Finding the biaxial strain in the (100) plane that gives Al3Ni2Cu (Pm) a chosen density

Calculations with PBEsol in VASP seek the biaxial strain in the (100) plane at which the density of Al3Ni2Cu (Pm) equals 5.780 g/cm³, within 0.005 g/cm³. The possible settings are -0.75, 0, +0.75 and +1.5 %. Values between them were not calculated.

The first run is made at 0 %. The result is 5.749 g/cm³. The result so far was too low. Since stretching a crystal usually lowers its density, the next run used −0.75 %. It gave 5.781 g/cm³. The result lies within the tolerance. No further runs were needed.